A shear modulus of 41.3 GPa, within 3.0 GPa, was sought among 11 crystals of space group Pm that contain oxygen by calculating one candidate at a time with SevenNet-0 in SevenNet 0.13.0.

The candidates are listed below together with their formation energy, as determined in earlier calculations.

| candidate | formation energy (eV/atom) |
|---|---|
| MgCuO2 | -1.4911 |
| Mg3Zn4CdO8 | -1.8567 |
| MgZn6CdO8 | -1.5523 |
| TiTaNb2O8 | -2.6660 |
| GdY3Al4O12 | -3.3386 |
| LiSc2NbO6 | -2.9566 |
| ZrSi2GeO8 | -2.4576 |
| Mg6ZnCd3O10 | -2.0403 |
| GdY3Ga4O12 | -2.7256 |
| Sc3InO6 | -2.9644 |
| Li4MgZnSiGeO8 | -2.2673 |

The selection was guided by earlier results for crystals of space group Pm that contain oxygen, in which a higher formation energy is mostly accompanied by a lower shear modulus. The search was begun with ZrSi2GeO8, for which 122.3 GPa was obtained. As the value exceeded the target, MgCuO2, whose formation energy is higher at -1.4911 eV/atom, was calculated next and gave 15.6 GPa. A straight line through the last two results indicates a formation energy near -1.7239 eV/atom. Among those left, Mg3Zn4CdO8 (-1.8567 eV/atom) is nearest and gave 39.1 GPa. Since the result corresponds to the target of 41.3 GPa, this crystal was taken as the one sought.